## Finding the strain along [111] under uniaxial stress that gives TaZn2 (cubic Laves) a chosen uniaxial stress

The question is: what strain along [111] under uniaxial stress brings the uniaxial stress of TaZn2 (cubic Laves) to -1.164 GPa, to within 0.200 GPa? The calculations use PBE in the unnamed plane-wave code. Runs can be done at -1, -0.5, +0.5 and +1 %, and at no other setting.

At +1 %, the first run gives 2.234 GPa. The next run uses -0.5 % and gives -1.176 GPa. This choice follows from two facts: the value so far is too high, and more stretching needs more tensile stress. This is within the tolerance, so the search ends. If we interpolate between the runs, the setting for exactly -1.164 GPa is about -0.495 %.